At which biaxial strain in the (001) plane does the density of LiNbO3 (C2/m) come to 3.69 g/cm³, within 0.02 g/cm³? This was determined from PBE calculations in Quantum ESPRESSO. Only the settings -1, 0, +1 and +2 % are accessible in the present set of runs.

Our initial setting of +1 % gives 3.79 g/cm³. At this stage the result was too high. It is known that stretching a crystal usually lowers its density, so +2 % was chosen next, giving 3.68 g/cm³.

No further settings were tried, as this value falls within the tolerance. The search thus required two runs. Between the runs, interpolation places 3.69 g/cm³ at about +1.91 %.